The aim was to identify, among 14 crystals of three elements, a crystal whose band gap is 4.3 eV to within 0.1 eV, with each candidate calculated in turn by r2SCAN+D3(BJ) in GPAW. Each candidate's mean atomic mass, known in advance, is listed below.

```
candidate	mean atomic mass (u)
W2Se3S (Pm)	106.11
WTeS (R3m)	114.50
GaCuBr4 (P2/m)	75.48
AuSbF4 (Cmmm)	65.79
Ga2TeSe (Pm)	86.50
Zr2HfS6 (P-3m1)	61.48
H2SeO4 (P2_12_12_1)	20.71
Bi4Te3Se3 (C2/m)	145.56
Mo2Se3S (P-3m1)	76.81
In4SeS3 (P1)	79.30
Al3SbAs2 (P3m1)	58.76
GeBiTe3 (P-31m)	132.88
HfSn2S6 (C2/m)	67.59
W4Te5S3 (Pm)	122.46
```

Earlier results for crystals of three elements show that those with a higher mean atomic mass mostly have a smaller band gap. This guides the choice among the candidates.

A first calculation for AuSbF4 gives 0.8 eV. Being too low, this led us to a candidate with a lower mean atomic mass, namely H2SeO4 (20.71 u), for which the calculation gives 4.3 eV. The search therefore ends with this crystal, which is the one that was sought.